### Tuning the mean nearest-neighbour distance of CoSi (P2_13) by pressure

This search determines the pressure that gives CoSi (P2_13) a mean nearest-neighbour distance of 2.2737 Å within 0.0010 Å. Each run is an r2SCAN calculation in VASP. Only the following settings can be computed: 0, 4, 8 and 12 GPa.

The first run, at 4 GPa, gives 2.2836 Å. The last result is too high. Given that pressure usually brings the atoms closer together, the search moves to 12 GPa. This setting yields 2.2653 Å. From a straight line through the two latest points, the target lies at about 8.3 GPa. At 8 GPa, the nearest setting, the result is 2.2743 Å. With 2.2743 Å at 8 GPa, the target is reached. In total, three runs were needed.

The following table gives every run described above, in chronological order.

| pressure (GPa) | mean nearest-neighbour distance (Å) |
|---|---|
| 4 | 2.2836 |
| 12 | 2.2653 |
| 8 | 2.2743 |